We want to find, among 16 crystals of space group R3, a crystal with a shear modulus of 92.9 GPa, allowing 2.0 GPa either way. The shear modulus is calculated for one candidate after another with SevenNet-l3i5 in SevenNet.

From earlier calculations, we already know the volume per atom of each candidate. They are listed here.

\begin{tabular}{lr}
\hline
candidate & volume per atom (Å³) \\
\hline
Ni8Si7Ge & 11.705 \\
LiTa2AgO6 & 11.889 \\
KNaNb2O6 & 13.363 \\
Ti3AlO6 & 10.125 \\
Li2SbAsO6 & 10.887 \\
Lu2AlGaO6 & 11.389 \\
CdSbO3 & 14.136 \\
Lu2GaInO6 & 12.602 \\
Al2Hg3S6 & 25.518 \\
LiHf2BiO6 & 13.237 \\
ZrTiCo2O6 & 11.267 \\
La3ScO6 & 15.988 \\
CaSc2ZrO6 & 12.880 \\
Lu3Al4InO12 & 10.386 \\
Sc4AlGa3O12 & 10.840 \\
MgZnGeSnO6 & 11.074 \\
\hline
\end{tabular}

A useful pattern from earlier results: among crystals of space group R3, a larger volume per atom mostly comes with a lower shear modulus. We will use this as a guide.

Our first calculation is for CaSc2ZrO6, with a result of 66.2 GPa.

Too low. The next candidate should have a smaller volume per atom, so we take Lu3Al4InO12, at 10.386 Å³, and get 92.4 GPa.

This crystal matches the target closely enough, and the search is complete.